**Which of the crystals of three elements has the wanted formation energy**

Among 13 crystals of three elements, one with a formation energy of -2.54 eV/atom, within 0.10 eV/atom, is wanted. Calculations with MACE-MPA-0+D3(BJ) in MACE treat one candidate at a time. The following table gives the mean nearest-neighbour distance of the candidates. The values come from earlier calculations.

| candidate | structure | mean nearest-neighbour distance (Å) |
|---|---|---|
| AlIn3P4 | P3m1 | 2.481 |
| Y2InN3 | C2/c | 2.384 |
| MgZn3O4 | Cm | 1.979 |
| HfSiO4 | Cmc2_1 | 1.681 |
| MoTeSe | R3m | 2.605 |
| BiSbTe3 | P2/m | 3.056 |
| ScTaO4 | Cmmm | 2.006 |
| SrCaO2 | R-3m | 2.463 |
| ZrSnS4 | Imma | 2.569 |
| MgCO3 | R-3c | 1.459 |
| Lu4S5O | Cm | 2.467 |
| AlIn3Bi4 | P3m1 | 2.846 |
| ZrSnO3 | P4mm | 2.124 |

Earlier results for crystals of three elements show that those with a larger mean nearest-neighbour distance mostly have a higher formation energy. This trend guides the choice of the next candidate.

For ZrSnS4, the first candidate, the calculation yields -1.05 eV/atom. Since the value is too high, the next candidate should have a smaller mean nearest-neighbour distance. For ScTaO4 (2.006 Å), the result is -3.37 eV/atom. The last two results define a straight line. It reaches the target at a mean nearest-neighbour distance of roughly 2.207 Å, so ZrSnO3, at 2.124 Å, is next. Its value is -2.59 eV/atom. This value is close enough to the target of -2.54 eV/atom. The search among the crystals ends here.